The volume per atom of Bi2Te (P-3m1) as a function of biaxial strain in the (0001) plane

We want to find the biaxial strain in the (0001) plane at which Bi2Te (P-3m1) has a volume per atom of 35.69 Å³, to within 0.03 Å³. The calculations use PBE in the unnamed code. Only the settings -0.75, 0, +0.75 and +1.5 % can actually be computed here.

Our first calculation is at −0.75 %, and it gives 35.26 Å³. So far the result is too low. We know that stretching a crystal usually gives it more volume. That points us to 0 %, and this run gives 35.49 Å³. Drawing a straight line through the last two results, we expect the target at about +0.65 %. At +0.75 %, the nearest setting we can use, the result is 35.68 Å³. This lands close enough to 35.69 Å³, and we stop.